For Sc5GaN6 (C2/m), the aim is to locate the biaxial strain in the (001) plane at which the minimum direct gap equals 1.67 eV within 0.01 eV. The runs below were done with r2SCAN in VASP. For this question the available runs cover 0, +1, +2 and +3 % only.

A first calculation at 0 % returns 1.75 eV.

Too high at the extreme setting, so the next run moves inward. At +1 % the result is 1.73 eV.

Still short of the target after a step in the right direction, the next run goes on to +2 % and gives 1.70 eV.

A linear estimate from the last two results puts the target near +3.0 %, so the next run is at +3 %, the closest setting available, and gives 1.67 eV.

The answer is therefore +3 %, with a value of 1.67 eV, reached in four runs.

All runs from the steps above are collected in the table below, kept in the order in which they were done.

| strain (%) | minimum direct gap (eV) |
|---|---|
| 0 | 1.75 |
| 1 | 1.73 |
| 2 | 1.70 |
| 3 | 1.67 |